Among 11 crystals of space group R3m that contain carbon, we look for one whose formation energy comes to 0.246 eV/atom, allowing 0.040 eV/atom either way. We calculate the formation energy with MACE-MPA-0 in MACE, one crystal at a time.

Earlier calculations give us the volume per atom of every candidate. These values are collected in the following table.

| candidate | volume per atom (Å³) |
|---|---|
| TiSiC2 | 11.8 |
| HfVWC2 | 12.0 |
| Zr2Si3C5 | 13.0 |
| Ti2Si3Sn2C3 | 15.6 |
| HfTaAl4C5 | 11.6 |
| HfTaVC2 | 12.6 |
| VWC2 | 11.8 |
| TiNbC | 13.7 |
| Zr2Si3Sn2C3 | 17.2 |
| TaNb3CN3 | 11.1 |
| TiMoCN | 9.9 |

Let us use what is already known about crystals of space group R3m that contain carbon. For these crystals, earlier results show that a larger volume per atom mostly comes with a higher formation energy, and this helps us decide which candidate to try.

1. The first candidate is TaNb3CN3. Its formation energy comes out as −0.870 eV/atom.
2. Too low. So the next pick has a larger volume per atom. Zr2Si3Sn2C3, with 17.2 Å³, gives 0.392 eV/atom.
3. To bring the value down, a crystal with a smaller volume per atom is needed. Ti2Si3Sn2C3, with a volume per atom of 15.6 Å³, gives 0.235 eV/atom.

We can stop here: this crystal meets the target of 0.246 eV/atom.